We want to find the strain along [001] under uniaxial stress at which MgZnO2 (Cm) has a minimum direct gap of 1.83 eV, give or take 0.01 eV. To do so, we run calculations with PBE in VASP 6.6.1. Only the following settings can be computed: 0, +1.5, +3 and +4.5 %.

The search opens at +4.5 %, with a result of 1.76 eV. The first run already used a setting at one end of the available range, and its result came out too low. That leaves only settings on one side to try, so the next run uses +1.5 %. It gives 1.83 eV. The target of 1.83 eV has now been reached closely enough, and the search finishes after two runs.